## Screening crystals of space group I4/mmm that contain oxygen by mean nearest-neighbour distance

We have 13 crystals of space group I4/mmm that contain oxygen and want the one whose mean nearest-neighbour distance is 2.3657 Å, give or take 0.0300 Å. Using r2SCAN in VASP, we compute the mean nearest-neighbour distance candidate by candidate. The mean atomic mass is already known for every candidate, as listed below.

```
candidate    mean atomic mass (u)
Sr2CrO4                      41.6
Sr2Ca2As2O                   60.2
Ca4Bi2O                      84.9
Na2HgO2                      55.7
VPb2O4                       75.6
MgIn2O4                      45.4
Sr2Ti2P2OF2                  43.0
K2HgO2                       62.2
Sr2CuO4                      43.3
La2Mn2Se2O3                  66.0
Ba2HfO4                      73.9
CaZn2O3                      36.5
K4Br2O                       47.5
```

Earlier results give a guide for crystals of space group I4/mmm that contain oxygen: when the mean atomic mass is higher, the mean nearest-neighbour distance is mostly larger as well.

First up is Sr2CrO4, with a mean nearest-neighbour distance of 2.0926 Å. The value is too low. Going to a higher mean atomic mass, the next candidate is Na2HgO2 at 55.7 u, giving 2.1208 Å. Too low, so we move to a higher mean atomic mass and try La2Mn2Se2O3 (66.0 u), which gives 2.3661 Å. This crystal meets the target, and we stop after three runs.